Which of 11 crystals of four elements has a band gap of 1.08 eV, within 0.08 eV? I calculate the band gap with r2SCAN in GPAW, one candidate at a time. The table below gives the mean atomic mass of each candidate, which is known in advance.

| candidate | mean atomic mass (u) |
|---|---|
| ZnHg2TeSe2 (P-3m1) | 125 |
| Ca3Hf3Cd2C2 (P-4m2) | 90 |
| TaNbMo2As8 (Cm) | 89 |
| TaReWP3 (Cm) | 107 |
| AlIn3As2P2 (P1) | 73 |
| BaCaFeH6 (F-43m) | 27 |
| Cs3KNa4Se4 (P-43m) | 70 |
| MgZnSi2O6 (Cm) | 24 |
| Al8Sb3As2P3 (Pm) | 51 |
| Mg2CrMoN4 (P-3m1) | 32 |
| Al2GaAsP2 (Imm2) | 43 |

Earlier results for crystals of four elements show that those with a higher mean atomic mass mostly have a smaller band gap. I use this to guide my choice.

I start with Al2GaAsP2, whose band gap comes out as 1.80 eV. To bring the value down, I go to a crystal with a higher mean atomic mass: Cs3KNa4Se4 (70 u). It gives 1.96 eV. I expected Cs3KNa4Se4 to come closer, but its result moved away from the target. The mean atomic mass is clearly not all that counts, so I continue. Since the value is too high, I choose a crystal with a higher mean atomic mass, namely TaReWP3 at 107 u. Its result is 0.00 eV. A straight line through the last two results puts the target at a mean atomic mass of about 87 u. Of the crystals left, TaNbMo2As8 comes nearest, with 89 u, and it gives 0.00 eV. The value falls short of the target, so I move to AlIn3As2P2, whose mean atomic mass of 73 u is lower. The calculation gives 1.13 eV. With this crystal I have found the one with 1.08 eV, after five runs in all.